My aim was to find the pressure for which the basal-plane product of resistivity and mean free path of In (I4/mmm) comes to 6.75 ×10⁻¹⁶ Ω m² with an accuracy of 0.04 ×10⁻¹⁶ Ω m². I did this with PBE in GPAW. Runs were possible only at 0, 1, 2, 3 and 4 GPa, so I had to choose from these values.

I started at 0 GPa and got 7.22 ×10⁻¹⁶ Ω m².

Since I had started at one end of the range and the result was too high, I could only move in one direction. I chose 2 GPa next, and it gave 6.75 ×10⁻¹⁶ Ω m².

Since this lies within the tolerance, I took it as the final result and stopped.